## Searching among crystals of space group P4/mmm that contain silicon for a chosen density

Which of 11 crystals of space group P4/mmm that contain silicon has a density of 4.90 g/cm³, within 0.20 g/cm³? Calculations with PET-OMat-S in UPET are run for one candidate at a time.

The mean atomic mass is already known for every candidate. The table below lists it.

| candidate | mean atomic mass (u) |
|---|---|
| RuSi2 | 52.41 |
| La2ZnSiO6 | 46.73 |
| NiSi2 | 38.29 |
| Pt2SiGe | 122.72 |
| ZrTaSi2 | 82.09 |
| Mn6SiSnC2 | 50.04 |
| TiTaSi2 | 71.25 |
| Cr5AlSi4 | 39.93 |
| Fe6SiGe | 54.47 |
| HfTaSi2 | 103.90 |
| ZrNiSi2 | 51.52 |

The choice among candidates rests on a trend seen earlier for crystals of space group P4/mmm that contain silicon. There, a higher density mostly accompanies a higher mean atomic mass.

1. The first candidate is TiTaSi2. Its density comes out as 7.03 g/cm³.
2. Too high a value calls for a lower mean atomic mass. The candidate La2ZnSiO6, with 46.73 u, is calculated next and gives 6.72 g/cm³.
3. Since the result is too high, a candidate with a lower mean atomic mass is chosen. NiSi2 has a mean atomic mass of 38.29 u and gives 4.85 g/cm³.

This crystal meets the target of 4.90 g/cm³ within the tolerance. Three runs were needed in total.